What biaxial strain in the (110) plane brings the mean nearest-neighbour distance of Si (diamond) to 2.3321 Å, within 0.0030 Å? This was settled by calculations with PET-MAD-S 1.6, using UPET. The answer has to be looked for among -3, -1.5, 0, +1.5 and +3 %, since runs are possible at these settings only.

A first run was made at +3 % and gave 2.3752 Å. It is known that stretching a crystal usually moves its atoms apart. With the current value too high, the search was therefore moved to +1.5 %, where 2.3659 Å was found. From a straight line through the last two runs, the target is expected at about -4.0 %. The closest available setting is -3 %, and it gave 2.3093 Å. A straight line through the last two results gives about -1.2 % for the target. The nearest available setting is -1.5 %, which gave 2.3323 Å. This lies within the tolerance, and the search was stopped after four runs.